Target for ScAgF4 (P4/mmm): minimum direct gap of 2.249 eV, tolerance 0.020 eV. The setting varied is pressure. Calculations use PBE in GPAW 26.7.0. Structures were relaxed beforehand with PBEsol. Runs are possible only at 0, 4, 8 and 16 GPa.

The starting run, at 0 GPa, yields 2.477 eV. Starting at an end of the range gave a value that was too high. That leaves settings on one side only. The next run uses 4 GPa and gives 2.362 eV. A straight line through the last two runs reaches the target near 7.9 GPa. Nearest available setting 8 GPa gives 2.255 eV. The target is met within tolerance after three runs. No further runs.